Among 8 crystals of three elements, I looked for one with an effective electron mass of 0.377 mₑ, give or take 0.020 mₑ. Each candidate was calculated separately with PBEsol+D3(BJ) in SIESTA 5.4.2. Before these calculations, the structures had been relaxed with r2SCAN, which is another method. These are the minimum direct gap values from earlier calculations, one per candidate:

```
candidate,structure,minimum direct gap (eV)
AlIn3N4,Pm,0.5
Ga5As4P,Cm,0.8
ZnGeN2,Pna2_1,2.0
Si2SnN4,P2_1/m,2.5
Na3SbS4,I-43m,1.9
Cd4HgS5,R3m,0.6
MgSiO3,R3c,5.5
Ba2Sb2O5,P2_1/c,1.7
```

For crystals of three elements, earlier results suggest that those with a larger minimum direct gap mostly have a larger effective electron mass too. That helps narrow down which candidate to try.

1. Starting with AlIn3N4, the calculated effective electron mass is 0.080 mₑ.
2. Too low means going to a larger minimum direct gap. For Si2SnN4 (minimum direct gap 2.5 eV) the result is 0.435 mₑ.
3. Going by a straight line through the last two results, the target sits at roughly 2.2 eV in minimum direct gap. Next is ZnGeN2 (2.0 eV), the closest match left, at 0.180 mₑ.

After three runs, I have to report that the search came up empty. The results and the search rule both point to a minimum direct gap somewhere between 2.0 eV and 2.5 eV, and there's no untried candidate in that interval. Si2SnN4's value of 0.435 mₑ was the nearest we got.